Calculations with PBE in the unnamed code were used to determine at which strain along [0001] under uniaxial stress the maximum zone-centre phonon frequency without LO shift of Zn4Hg4SeS7 (P3m1) comes to 318 cm⁻¹, within 1 cm⁻¹. Runs are available at -4.5, -3, -1.5 and 0 % and at no other settings, which means the setting in question can only be one of these.

The search begins at 0 %, where the result is 313 cm⁻¹.

With the first run placed at an extreme setting and its result too low, the remaining choices all lay on one side of it. The search therefore continued with −1.5 %, and the result there was 318 cm⁻¹. This lies within the tolerance, so the search ends here after two runs.